At what strain along [100] under uniaxial stress does YTaSi2O8 (I-4m2) reach a minimum direct gap of 3.470 eV, within 0.008 eV? I worked it out with PBE calculations in ABINIT 10.8.3. My runs are limited to -2, -1, 0, +1 and +2 %, with nothing in between.

First I tried 0 %. That gives 3.542 eV. The value is above the target, and with a single point I can't tell the direction, so I tried +2 % next, which gives 3.468 eV. That is within the tolerance, so I stopped there. I'd expect exactly 3.470 eV at around +1.95 %, interpolating between the runs.